Search among crystals of space group Cmm2 for a specified density of states near the Fermi level

Using FLEUR with PBEsol, the density of states near the Fermi level is calculated for candidates from 9 crystals of space group Cmm2, one at a time, until one reaches 0.86 states/eV per atom within 0.02 states/eV per atom. Structural relaxation was carried out separately, with r2SCAN, before the present calculations were run. The candidates, with their previously known mean atomic masses, are these:

```
candidate  mean atomic mass (u)
TiVSiGe                    49.9
Zr2V3W4Mo                 116.7
TiTa3Mo4                  121.8
NbMo                       94.4
Si5Sn2Pb                   73.1
Ta5W3                     182.0
TiNbSiGe                   60.4
HfTiSiGe                   81.8
W3Mo5                     128.9
```

Earlier results for crystals of space group Cmm2 show that those with a higher mean atomic mass mostly have a higher density of states near the Fermi level, and this guides the choice of candidates. First to be calculated is Si5Sn2Pb, with a density of states near the Fermi level of 0.08 states/eV per atom. Since the result is below the target, Ta5W3 is chosen next for its higher mean atomic mass of 182.0 u. Its result is 0.87 states/eV per atom. This crystal is therefore the one being looked for.